## Tuning the density of Co3Ni2Si10 (R-3m) by biaxial strain in the (11-20) plane

The question here is which biaxial strain in the (11-20) plane gives Co3Ni2Si10 (R-3m) a density of 5.417 g/cm³, within 0.020 g/cm³. We calculate the density with LDA, using VASP 6.6.1. We can only run the calculations at -4.5, -3, -1.5 and 0 %.

The first run, at 0 %, gives 5.124 g/cm³.
So far the result is too low. We know that stretching a crystal usually lowers its density. This points to −1.5 %, which yields 5.221 g/cm³.
The last two runs suggest, by a straight line, that the target lies at about −4.5 %. We therefore run at −4.5 %, the closest available choice, and get 5.430 g/cm³.
This meets the target of 5.417 g/cm³ within the tolerance, and the search finishes after three runs.